Using PET-MAD-S 1.6 in UPET 0.3.1, calculate the c-axis lattice thermal conductivity at 300 K of 13 crystals of space group I-4m2 one by one until one comes to 33 W/(m K) within 2 W/(m K).

Known mean atomic mass for all candidates:

| candidate | mean atomic mass (u) |
|---|---|
| Ga3SbP2 | 65 |
| Al2GaP3 | 36 |
| Al2InP3 | 44 |
| Al3Ga2P5 | 38 |
| Al2BAs3 | 48 |
| Al3AsP2 | 36 |
| MgZn4O5 | 37 |
| Si2Ge | 43 |
| Mg2Zn3SeS4 | 45 |
| MgCd2SeS2 | 65 |
| Si2Sn | 58 |
| Al2GaN3 | 28 |
| Cd3SeS2 | 80 |

Earlier results for crystals of space group I-4m2 show that those with a higher mean atomic mass mostly have a lower c-axis lattice thermal conductivity at 300 K. Used this to choose the next candidate. For Si2Ge, taken first, the calculated c-axis lattice thermal conductivity at 300 K is 61 W/(m K). Going to a higher mean atomic mass because the value is too high: Si2Sn, mean atomic mass 58 u, result 34 W/(m K). This crystal meets the target of 33 W/(m K). Search ended after two runs.